Tuning the static permittivity of BiClO (P4/nmm) by pressure

This memo records a search for the pressure at which BiClO (P4/nmm) reaches a static permittivity of 34, give or take 1. All runs use PBE+D3(BJ) in VASP. Runs are available only at 0, 2, 4 and 6 GPa.

At 0 GPa the result is 40.
The first run was at the end of the setting range, and its value was too high. With only one direction left, I moved to 4 GPa, which gave 30.
From the last two runs, a linear estimate points to about 2.4 GPa, so I chose 2 GPa as the nearest available setting. It gives 34.
That is within tolerance, so I stopped there.

The table below lists every run described above, in the order I made them.

```
pressure (GPa)  static relative permittivity
0                                         40
4                                         30
2                                         34
```